The question was at which biaxial strain in the (10-10) plane the density of Ge (P6_3/mmc) would be 5.43 g/cm³, with a tolerance of 0.01 g/cm³. It was answered by runs with PBEsol in VASP 6.6.1. Calculations could be carried out only at -2.4, -1.6, -0.8 and 0 %.

The search began at 0 %, where the calculation gave 5.29 g/cm³. -0.8 % was tried next and gave 5.36 g/cm³. It had been chosen because the value was too low and because stretching a crystal usually lowers its density.

A linear estimate from the last two runs gave about -1.60 %, and the calculation was therefore made at -1.6 %, the nearest setting, yielding 5.43 g/cm³. The result lay within the tolerance around the target of 5.43 g/cm³, so no further run was made.